At which pressure does the mean nearest-neighbour distance of SnSbCl (P3m1) reach 2.803 Å, within 0.004 Å? This is answered here by calculations with LDA in CP2K. The data set covers the settings 0, 2, 4 and 6 GPa and no others.

Run one is made at 0 GPa. It gives 2.882 Å. Because pressure usually brings the atoms closer together, a result that is too high tells us which side to search on. The next run uses 4 GPa and gives 2.826 Å. The last two results, joined by a straight line, reach the target at about 5.6 GPa. Taking the nearest available setting, 6 GPa, gives 2.804 Å. This meets the target within the tolerance, and the search stops after three runs.